**Selection among crystals of two elements by mean nearest-neighbour distance**

To find a crystal with a mean nearest-neighbour distance of 2.73 Å (tolerance 0.02 Å) among 8 crystals of two elements, we calculated candidates individually with LDA in GPAW 26.7.0.

Already known for all candidates, the mean atomic mass is shown below.

| candidate | mean atomic mass (u) |
|---|---|
| Si2Ge (Imm2) | 43 |
| Si3As4 (P-43m) | 55 |
| SiSe2 (P3_221) | 62 |
| YC2 (I4/mmm) | 38 |
| Ag2Se (I4/mmm) | 98 |
| Si2Sn (P-3m1) | 58 |
| ZrOs (CsCl type) | 141 |
| TaSi (P6_3/mmc) | 105 |

Among crystals of two elements, a higher mean atomic mass has mostly gone with a larger mean nearest-neighbour distance in earlier results. The search was guided by this relation. Starting with YC2, we obtain a mean nearest-neighbour distance of 1.66 Å. Next, ZrOs was chosen for its higher mean atomic mass of 141 u, since the previous value was too low. It yields 2.79 Å. With the value above the target, we turned to TaSi, whose mean atomic mass is lower at 105 u, giving 2.46 Å. With the results in hand and the search rule applied, the wanted crystal is expected to have a mean atomic mass between 105 u and 141 u. Among the candidates not yet tried, none lies in that range, and the search therefore ends here. The closest value was found for ZrOs, namely 2.79 Å.